# Thickness of a film with (100) faces and the density of states near the Fermi level of ZrAl3 (I4/mmm)

PBEsol calculations in GPAW locate the thickness of a film with (100) faces that gives ZrAl3 (I4/mmm) a density of states near the Fermi level of 0.52 states/eV per atom, within 0.01 states/eV per atom. The setup permits calculations at 4, 6, 8 and 10 Å and at no other settings.

The first run, at 6 Å, gives 0.69 states/eV per atom. That lies above the target. One run cannot show which way to move, so the next run goes to 4 Å and gives 0.70 states/eV per atom.

The last step goes the wrong way, so the next run moves to the other side, 8 Å. It gives 0.52 states/eV per atom. This is close enough to 0.52 states/eV per atom to meet the tolerance, so no further runs follow.

The following table collects all runs from this study in the order they were carried out.

```
thickness (Å)  DOS within 0.2 eV of the Fermi level (states/eV per atom)
6                                                                   0.69
4                                                                   0.70
8                                                                   0.52
```